Among 11 crystals of space group I4/mmm, one with a formation energy of -0.4046 eV/atom, within 0.0800 eV/atom, was sought. The formation energy was calculated for one candidate at a time with Quantum ESPRESSO 7.5 at the PBEsol level.

The table below gives the mean nearest-neighbour distance of each candidate, as obtained in earlier calculations.

```json
[
  {"candidate": "NiCu3", "mean nearest-neighbour distance (Å)": 2.49},
  {"candidate": "Y2GaN3", "mean nearest-neighbour distance (Å)": 2.18},
  {"candidate": "Nb2S5", "mean nearest-neighbour distance (Å)": 2.31},
  {"candidate": "Zr3Ti2N5", "mean nearest-neighbour distance (Å)": 2.17},
  {"candidate": "SrZn2Ge2", "mean nearest-neighbour distance (Å)": 2.69},
  {"candidate": "BaRu2As2", "mean nearest-neighbour distance (Å)": 2.62},
  {"candidate": "Hf2TiN3", "mean nearest-neighbour distance (Å)": 2.17},
  {"candidate": "Sc2AlInN4", "mean nearest-neighbour distance (Å)": 2.14},
  {"candidate": "CaTa2Bi2O9", "mean nearest-neighbour distance (Å)": 2.09},
  {"candidate": "Ba3Zr2O7", "mean nearest-neighbour distance (Å)": 2.25},
  {"candidate": "TlNi2S2", "mean nearest-neighbour distance (Å)": 2.43}
]
```

Earlier results for crystals of space group I4/mmm show that those with a larger mean nearest-neighbour distance mostly have a higher formation energy. This is used to guide the choice of candidates.

The calculations began with CaTa2Bi2O9, whose formation energy came out as -2.4213 eV/atom. Since the last result was too low, a candidate with a larger mean nearest-neighbour distance was taken. For NiCu3 (2.49 Å), 0.0129 eV/atom was obtained. A linear estimate from the last two results indicated a mean nearest-neighbour distance of about 2.42 Å. The nearest remaining candidate, TlNi2S2 (2.43 Å), yielded -0.3698 eV/atom. The target of -0.4046 eV/atom is thus met within the tolerance, and the search is concluded after three runs.